### Search among crystals of three elements for a given band gap

Among 11 crystals of three elements, a crystal with a band gap of 2.597 eV is sought, within a tolerance of 0.100 eV. Each candidate is calculated in turn, with mBJ in VASP 6.6.1. All calculations start from geometries relaxed with PBEsol. The mean atomic mass of each candidate, known beforehand, is given in the table below.

```
candidate  structure  mean atomic mass (u)
Na4GeO4          P-1                  25.4
PbTiO3           R3m                  60.6
CsK3Se6           Cm                  72.4
GeTeO4          Cmmm                  44.0
MgZn3O4           Pm                  35.6
GeSnO4        Pmn2_1                  42.6
ScIn3O6          R32                  48.5
CdHgS2         F-43m                  94.3
Ti2CO6            C2                  22.6
Cs3CuO      P6_3/mmc                  95.7
Cd6Te5Se        P3m1                 116.0
```

The choice is guided by a trend seen in earlier results for crystals of three elements: where the mean atomic mass is higher, the band gap is mostly smaller.

The first calculation, for Cs3CuO, yielded 1.925 eV.

The result falls short of the target. The next candidate is therefore CsK3Se6, whose mean atomic mass is lower at 72.4 u. Its result was 1.340 eV.

The result for CsK3Se6 moved away from the target, contrary to the rule of thumb. The mean atomic mass is evidently not the sole factor. The search continues. As the value is too low, the search moved to a lower mean atomic mass, choosing ScIn3O6 (48.5 u). The calculation gave 4.038 eV.

The straight line through the two latest results met the target at a mean atomic mass of about 61.3 u, and PbTiO3, at 60.6 u, was the nearest candidate left. It gave 2.581 eV.

The result matches the target of 2.597 eV, so this is the crystal that was looked for. The search took four runs.